Looking for a crystal with a chosen density of states near the Fermi level among crystals of the WC type

Among 9 crystals of the WC type, I searched for the one whose density of states near the Fermi level is 0.57 states/eV per atom, with a tolerance of 0.03 states/eV per atom. I calculated the density of states near the Fermi level for each candidate in turn using PBEsol in FLEUR. The atomic positions and cell shapes come from a relaxation that I had done before with PBE.

I started from the known mean atomic mass of the candidates, listed below.

| candidate | mean atomic mass (u) |
|---|---|
| WP | 107.4 |
| NiPt | 126.9 |
| SiC | 20.0 |
| MoN | 55.0 |
| CoCu | 61.2 |
| HfGa | 124.1 |
| NbAl | 59.9 |
| WN | 98.9 |
| BP | 20.9 |

Since earlier results for crystals of the WC type show that a higher mean atomic mass mostly means a higher density of states near the Fermi level, I used the mean atomic mass to decide where to look next.

I began the search with BP and obtained 0.32 states/eV per atom. Since the result was below the target, I moved to a higher mean atomic mass and tried MoN (55.0 u), which gave 0.55 states/eV per atom. That meets the target of 0.57 states/eV per atom within the tolerance, so this is the crystal I wanted, found after two runs.